The aim of this series of runs is to find the biaxial strain in the (0001) plane at which the density of Zr3Si3N8 (P-6) reaches 4.12 g/cm³, within 0.01 g/cm³. Each run is a PBE calculation in GPAW 26.7.0. Runs can be carried out at -1.6, -0.8, 0, +0.8 and +1.6 % and at no other settings.

The initial run is made at 0 % and gives 4.03 g/cm³. The value so far was too low, and since stretching a crystal usually lowers its density, the search moved to -0.8 %, which gave 4.07 g/cm³. From a straight line through the previous two points, the target should lie at about -1.80 %. The run at -1.6 %, the closest setting available, returns 4.12 g/cm³. As this lies within the tolerance of the target, the search ended at this point.